Search among crystals of the NiAs type for a target mean nearest-neighbour distance

Target: a mean nearest-neighbour distance of 2.656 Å, within 0.030 Å. Candidates: 10 crystals of the NiAs type. Each is calculated in turn with r2SCAN+D3(BJ) in VASP.

For every candidate, the mean atomic mass is already known. It is listed below.

\begin{tabular}{lr}
\hline
candidate & mean atomic mass (u) \\
\hline
InTe & 121.2 \\
AsTe & 101.3 \\
BeS & 20.5 \\
ZnSe & 72.2 \\
GaTe & 98.7 \\
LuS & 103.5 \\
GaSe & 74.3 \\
CuSn & 91.1 \\
GaS & 50.9 \\
GeC & 42.3 \\
\hline
\end{tabular}

For crystals of the NiAs type, mean atomic mass and mean nearest-neighbour distance mostly rise together: a higher mean atomic mass, a larger mean nearest-neighbour distance. This guides which candidate comes next. Starting with GaSe gives a mean nearest-neighbour distance of 2.737 Å. The result is above the target. ZnSe has a lower mean atomic mass (72.2 u) and is tried next. It gives 2.651 Å. This crystal meets the target. Done.